Using GPAW with rSCAN, we searched for the biaxial strain in its plane that brought the mean nearest-neighbour distance of PbI2 (single layer) to 3.255 Å, within a tolerance of 0.001 Å. Only the settings -1, -0.5, 0, +0.5 and +1 % were available for the calculations.

The first run, at 0 %, gave 3.258 Å. It is known that stretching a crystal usually moves its atoms apart. As the current value was too high, -0.5 % was tried next and yielded 3.254 Å. The target of 3.255 Å was thus met within the tolerance, and no further runs were made. Exactly 3.255 Å would be reached at about -0.375 %, as estimated by interpolation between the runs.